The search is for one of 12 crystals that contain rubidium with an electronic permittivity of 4.41, give or take 0.08. Each candidate is calculated in turn with PBEsol in VASP 6.6.1. The band gap of every candidate is known from previous calculations. Here they are:

| candidate | band gap (eV) |
|---|---|
| RbAlC2O6 (R-3) | 4.621 |
| RbNaTiO3 (C2/c) | 3.558 |
| RbCl (rock salt) | 4.894 |
| RbCdBr3 (P6_3mc) | 2.684 |
| RbNaBeF4 (P6_3) | 6.272 |
| RbKS3 (Cmc2_1) | 1.312 |
| RbInTe2 (I4/mcm) | 1.021 |
| RbAuBr4 (P2_1/c) | 1.459 |
| RbO3F (R3m) | 2.354 |
| CsRbS3 (Cmc2_1) | 1.367 |
| RbTiAgO3 (C2/c) | 1.794 |
| Rb4IBr3 (Pm-3m) | 4.027 |

Earlier results for crystals that contain rubidium offer a useful guide: those with a larger band gap mostly have a lower electronic permittivity.

RbCdBr3 goes first, and its electronic permittivity comes out at 3.48.

Since the value falls short, we look for a smaller band gap and choose RbAuBr4, with 1.459 eV. Its result is 4.51.

The result is above the target, so we turn to a crystal with a larger band gap, namely RbTiAgO3 (1.794 eV), which gives 4.46.

So this is the crystal we set out to find, and it took three runs to get there.